We search 12 crystals of three elements for a Debye temperature of 415.9 K, with a tolerance of 10.0 K. Candidates are calculated one by one using r2SCAN in the unnamed plane-wave code.

The following table gives the mean nearest-neighbour distance of the candidates, taken from earlier calculations.

\begin{tabular}{lrr}
\hline
candidate & structure & mean nearest-neighbour distance (Å) \\
\hline
Ga2In5N7 & R3m & 2.06 \\
Ga3AsN2 & I-4m2 & 2.07 \\
GdSiO & R-3m & 2.32 \\
In4Bi3As & P-43m & 2.79 \\
Zn2CdO3 & Cmc2\_1 & 2.01 \\
CdBiO3 & R3 & 2.17 \\
BaTiO3 & cubic perovskite & 2.16 \\
In3AsN2 & I-4m2 & 2.27 \\
In2BiAs & P-4m2 & 2.74 \\
ZnCdO2 & Cm & 2.02 \\
Y3InN & Pm-3m & 2.60 \\
KGdTe2 & R-3m & 3.23 \\
\hline
\end{tabular}

Within crystals of three elements, earlier results show that the Debye temperature is mostly lower when the mean nearest-neighbour distance is larger. Candidates are chosen with this in mind.

The search begins with Y3InN, which gives 401.6 K. This is too low, so the next candidate has a smaller mean nearest-neighbour distance: GdSiO, with 2.32 Å. It gives 414.4 K. This crystal is the one that was looked for, and the search ends.